# Finding a target elastic constant C11 among crystals of space group P3m1 that contain sulfur

The target is an elastic constant C11 of 193 GPa, with a tolerance of 3 GPa. The candidates are 9 crystals of space group P3m1 that contain sulfur. The elastic constant C11 comes from rVV10 calculations in the unnamed code, one crystal at a time. The table lists the volume per atom of each candidate, taken from earlier calculations.

```
candidate  volume per atom (Å³)
In4TeSeS2                 30.41
Ti2TeSe2S                 23.60
Al4TeSeS2                 25.39
ZrSnSeS3                  24.26
Mo4TeS7                   19.41
WSnSe2S2                  22.35
Hf2TeSe2S                 26.29
Zr2TeSe2S                 26.69
W4Te5S3                   23.21
```

Among crystals of space group P3m1 that contain sulfur, those with a larger volume per atom mostly have a lower elastic constant C11. The search uses this as a guide. WSnSe2S2 is calculated first. It gives 125 GPa. Too low. Mo4TeS7 is chosen next for its smaller volume per atom of 19.41 Å³. The result is 192 GPa. That is close enough to 193 GPa. This crystal is the one looked for.